Problem: at which share of Si replaced by C does the lattice parameter a of Si3Ge (P-4m2) reach 3.9065 Å, within 0.0500 Å? We answer this with PBEsol calculations in VASP. Calculations are available only at the following settings: 0, 33.3, 50, 83.3 and 100 %.

Starting at 83.3 %, the calculation yields 3.0232 Å.

This is too low. With one point we cannot tell which way to go, so a second run is made at 50 %. It gives 3.3525 Å.

Still short of the target, so we continue to 33.3 %, which gives 3.5452 Å.

Drawing a straight line through the last two points gives an estimate of about 2 %. We run the nearest setting, 0 %, and get 3.8798 Å.

Here the result meets the target within the tolerance, and the search is complete after four runs.